Which of 8 crystals with the Heusler structure has a shear modulus of 101.60 GPa, to within 3.00 GPa? To answer this, the shear modulus is calculated candidate by candidate with r2SCAN+rVV10, using VASP 6.6.1.

The table below gives, for each candidate, the mean nearest-neighbour distance obtained in earlier calculations.

```
candidate  mean nearest-neighbour distance (Å)
AlRu2W                                  2.6347
AlRu2Mo                                 2.6296
Lu2MgGa                                 3.0698
TaAlRu2                                 2.6593
TiAlRu2                                 2.6178
Lu2MgAl                                 3.0957
Lu2MgIn                                 3.1658
Al2AuPd                                 2.6855
```

For crystals with the Heusler structure, earlier results indicate that a larger mean nearest-neighbour distance mostly comes with a lower shear modulus, so the next candidate is picked accordingly.

1. The calculation for Lu2MgAl, the first candidate, yields 42.95 GPa.
2. Since the result lies below the target, we turn to a crystal with a smaller mean nearest-neighbour distance, namely Al2AuPd at 2.6855 Å. It gives 42.04 GPa.
3. For Al2AuPd the result departs from the target instead of approaching it, so the mean nearest-neighbour distance cannot be all that matters. The search goes on from here. To raise the value toward the target, a crystal with a smaller mean nearest-neighbour distance is chosen next: AlRu2Mo, at 2.6296 Å, which gives 99.67 GPa.

The crystal therefore matches the target within the tolerance and is the one the search was looking for.